We set out to find which of 11 films with (111) faces has a surface energy of 0.795 J/m², within 0.090 J/m², calculating the surface energy with PET-MAD-S 1.6 in UPET for one candidate at a time. For each of the candidates, the mean nearest-neighbour distance is available from previous calculations, as shown below.

| candidate | crystal structure | film | mean nearest-neighbour distance (Å) |
|---|---|---|---|
| CuAu3(111) | Cu3Au type | 6.9 Å | 2.780 |
| ScIn3(111) | Cu3Au type | 7.7 Å | 3.124 |
| Ta(111) | bcc | 16.3 Å | 2.763 |
| Cu3Pt(111) | Cu3Au type | 8.6 Å | 2.573 |
| In2Au(111) | antifluorite | 3.9 Å | 2.789 |
| CaF2(111) | fluorite | 12.7 Å | 2.341 |
| InPt3(111) | Cu3Au type | 6.9 Å | 2.786 |
| In(111) | bcc | 4.3 Å | 3.263 |
| InPd3(111) | Cu3Au type | 9.1 Å | 2.795 |
| Cu(111) | fcc | 12.3 Å | 2.511 |
| Fe(111) | fcc | 11.8 Å | 2.334 |

Since earlier work on films with (111) faces found that a larger mean nearest-neighbour distance usually accompanies a lower surface energy, the candidates were chosen with this in mind. Our starting point was In(111), for which the calculation gave 0.483 J/m². This is too low, so we turned next to a crystal with a smaller mean nearest-neighbour distance, namely ScIn3(111), whose mean nearest-neighbour distance is 3.124 Å. It gave 0.756 J/m². This is the crystal that was sought, so the search ended here after two runs.